We want the share of Si replaced by Sn at which SiO2 (P6_322) has a formation energy of -2.42 eV/atom, with a tolerance of 0.07 eV/atom. Each run is a PBEsol calculation in GPAW. The available settings are 0, 25, 50, 75 and 100 %. Values between them cannot be run.

Run 1 is at 50 % and gives -2.03 eV/atom. The value is above the target. With only one run we cannot tell which way to move, so we try 0 %. The result is -2.76 eV/atom. The linear estimate from the last two runs is about 23 %. At 25 %, the nearest available setting, the result is -2.39 eV/atom. The result meets the target of -2.42 eV/atom within the tolerance. The search stops here.